**Share of Bi replaced by Sb and the maximum gap near the Fermi level of AlBiO3 (R3c)**

At which share of Bi replaced by Sb does the maximum gap near the Fermi level of AlBiO3 (R3c) reach 3.68 eV, within 0.01 eV? mBJ calculations in VASP answer this. Structures used here come from an earlier relaxation with HSE06. Calculations are available only at 0, 7.14, 12.5 and 25 %.

At 0 %, the starting point, the result is 4.05 eV.

A value above the target at the end of the range leaves only one direction open. The run with 12.5 % comes next and gives 3.71 eV.

Continuing in the same direction, the run at 25 % gives 3.68 eV.

This satisfies the tolerance. No more settings are tried.